Selection from crystals that contain copper by mean nearest-neighbour distance

This search targets a mean nearest-neighbour distance of 2.641 Å, within 0.020 Å, among 12 crystals that contain copper. Each candidate is calculated separately with PET-OMat-S in UPET 0.3.1.

Each candidate's mean atomic mass, known in advance, is given in the table.

```
candidate           mean atomic mass (u)
Li2AlCuAs2 (R3m)                      42
In3Ni2Cu2Sn (Pmm2)                    88
ZrCu2Pd (P4/mmm)                      81
CaCuAs (P6_3/mmc)                     60
Al2Ni3Cu3 (R-3m)                      53
Al4CoCu2Ir (P4mm)                     61
Li3Ni3CuO8 (R-3m)                     26
CoCuAgPt (Pmmm)                      106
AlCu7 (Fm-3m)                         59
Al3Cu2Ru (P4/mmm)                     52
MgCuO2 (P-6m2)                        30
NiCuRh (I4mm)                         75
```

The choice of the next candidate follows a trend seen in earlier results for crystals that contain copper: a higher mean atomic mass mostly accompanies a larger mean nearest-neighbour distance.

For MgCuO2, the first candidate, the mean nearest-neighbour distance comes out as 2.045 Å.

This is too low, so a crystal with a higher mean atomic mass follows: In3Ni2Cu2Sn, with 88 u. It gives 2.603 Å.

To raise the result, the search moves to a higher mean atomic mass with CoCuAgPt (106 u), which gives 2.641 Å.

No further candidates need to be examined, since this crystal meets the tolerance.